Calculations with PBE in VASP 6.6.1 were made for one candidate after another, to find among 12 crystals that contain silicon one with an effective electron mass of 0.71 mₑ within 0.02 mₑ.

Earlier calculations had already given the band gap of every candidate. These values were as follows.

| candidate | structure | band gap (eV) |
|---|---|---|
| MgSiO3 | C2/c | 4.561 |
| Hf2SiGeO8 | C2/m | 1.516 |
| Si3N4 | P31c | 4.659 |
| NaAlSiO4 | P6_3 | 4.037 |
| ZrHfSi8C10 | Cm | 0.773 |
| Si2SnC3 | Cm | 0.926 |
| ZrSi6C7 | R3m | 0.892 |
| SiPbO3 | R32 | 0.869 |
| GeSiC2 | P-4m2 | 1.502 |
| Zr2Si2SO7 | Cm | 2.830 |
| CdSiAs2 | I-42d | 0.383 |
| HfSiGeSnO8 | Pmmm | 1.253 |

Among crystals that contain silicon, a larger band gap had mostly gone with a larger effective electron mass in earlier results, and the candidates were chosen accordingly. The search started with ZrHfSi8C10, for which the result was 0.36 mₑ. This was too low, so a crystal with a larger band gap came next: Hf2SiGeO8, with 1.516 eV. It gave 0.38 mₑ. The result fell short of the target, and NaAlSiO4, whose band gap was 4.037 eV, was chosen for its larger band gap. It gave 0.51 mₑ. A result that low called for a larger band gap. The next candidate, Si3N4, with a band gap of 4.659 eV, gave 0.71 mₑ. With this result, the crystal that had been sought was found after four runs.